Band gap of NaOH (P2_1) as a function of pressure

The aim is to find the pressure at which NaOH (P2_1) has a band gap of 3.67 eV, within 0.02 eV. Method: PBEsol in the unnamed plane-wave code. Calculations can be done at -2, -1, 0, 0.3, 0.7, 1.5, 3, 5, 7.5 and 10 GPa and at no other setting.

The search starts at 0 GPa, with a result of 3.63 eV. Too low. One point gives no direction, so the next run is at 0.3 GPa, with 3.68 eV. Close enough to the target. Search finished after two runs.